Search for a target density of states near the Fermi level among crystals that contain molybdenum

The aim is to identify, among 10 crystals that contain molybdenum, a crystal whose density of states near the Fermi level is 1.22 states/eV per atom to within 0.03 states/eV per atom. Candidates are calculated one after another with r2SCAN+SOC using the unnamed code. The crystal structures were relaxed beforehand with r2SCAN.

Listed below is the mean atomic mass of each candidate, which is known beforehand.

```
candidate   structure  mean atomic mass (u)
TiMoC             R3m                    52
W2MoSi4Ge2       Fmm2                    80
Ru2Mo          I4/mmm                    99
Pd8Mo          I4/mmm                   105
TiNb2Mo3       P4/mmm                    87
TaWMoC2           R3m                    97
NbPtMo2      P4_2/mmc                   120
TiPtMo2      P4_2/mmc                   109
TiMoGe         I4/mmm                    72
MoN          P6_3/mmc                    55
```

For crystals that contain molybdenum, earlier results indicate that mean atomic mass and density of states near the Fermi level mostly rise together. Candidates with a higher mean atomic mass are therefore expected to have a higher density of states near the Fermi level.

For MoN, the first crystal calculated, the density of states near the Fermi level is 0.36 states/eV per atom. This result is too low. A crystal with a higher mean atomic mass is therefore next. This is TiPtMo2, with a mean atomic mass of 109 u. It gives 1.19 states/eV per atom. This value lies within the tolerance, which identifies the crystal sought. The search stops after two runs.